The search covers 8 films that contain zinc. The goal is an electron affinity within 0.02 eV of 3.89 eV, computed with optB88-vdW in SIESTA 5.4.2 for one candidate after another. All structures were taken from an earlier relaxation with PBEsol. Each candidate's band gap is already available from earlier calculations, as shown here.

| candidate | crystal structure | film | band gap (eV) |
|---|---|---|---|
| MgZnHg3Te5(100) | Imm2 | 9.1 Å | 1.3 |
| MgZnPI(11-20) | P3m1 | 8.5 Å | 1.7 |
| ZnSiN2(11-20) | R3m | 6.1 Å | 1.6 |
| MgZn2P2(11-20) | – | 8 Å, Zn at the surface | 1.0 |
| Zn4CdTe2Se3(11-20) | R3m | 8.3 Å | 1.9 |
| MgZnCdP2(11-20) | – | 8 Å, Cd at the surface | 0.4 |
| ZnSnSb2(110) | I-42d | 4.4 Å | 0.5 |
| BaZnSO(100) | Cmcm | 7.8 Å | 2.3 |

Earlier results for films that contain zinc show that those with a larger band gap mostly have a smaller electron affinity. This guides the choice.

1. We begin with MgZnHg3Te5(100). Its electron affinity comes out as 4.03 eV.
2. Since the value exceeds the target, we pick ZnSiN2(11-20), with a larger band gap of 1.6 eV. Its result is 4.18 eV.
3. ZnSiN2(11-20) goes against the rule of thumb, since its result lies further from the target. The band gap alone does not decide the outcome. To bring the value down, the next choice has a larger band gap: Zn4CdTe2Se3(11-20), with 1.9 eV, giving 3.66 eV.
4. By a linear estimate, the target corresponds to a band gap of about 1.8 eV. The next candidate is MgZnPI(11-20), nearest at 1.7 eV, which gives 3.90 eV.

This crystal is the one that was looked for, so the search ends after four runs.